## Tuning the density of RuBiO3 (R3c) by strain along [0001] under uniaxial stress

I want to find the strain along [0001] under uniaxial stress at which RuBiO3 (R3c) has a density of 9.26 g/cm³, within 0.01 g/cm³. For this, I run SevenNet-l3i5 calculations in SevenNet. The set of settings I can compute is fixed to -1.5, -0.75, 0, +0.75 and +1.5 %, and no other setting can be checked.

Run 1 is at 0 %. It gives 9.29 g/cm³. The result so far is too high. Since stretching a crystal usually lowers its density, I move to +1.5 %, which gives 9.23 g/cm³.

A straight line through the last two runs reaches the target at about +0.75 %. The nearest available setting is +0.75 %, which gives 9.26 g/cm³. With this the target is met, and I close the search after three runs.